# Determination of the pressure at which CdPbSeS (R3m) attains a given mean nearest-neighbour distance

At what pressure does the mean nearest-neighbour distance of CdPbSeS (R3m) come to 2.852 Å? A result within 0.003 Å is accepted, and each run is made with PET-OMat-S in UPET. It is assumed that runs are possible at 0, 1, 2 and 4 GPa and at no other settings.

At 2 GPa, the calculation yields 2.837 Å. It is known that pressure usually brings the atoms closer together. With the current value too low, the setting is therefore moved to 0 GPa, and 2.869 Å is obtained. If the last two points are joined by a straight line, the target is met at roughly 1.1 GPa. At 1 GPa, the nearest setting that can be used, the result is 2.852 Å. This is within the tolerance, and the search is ended.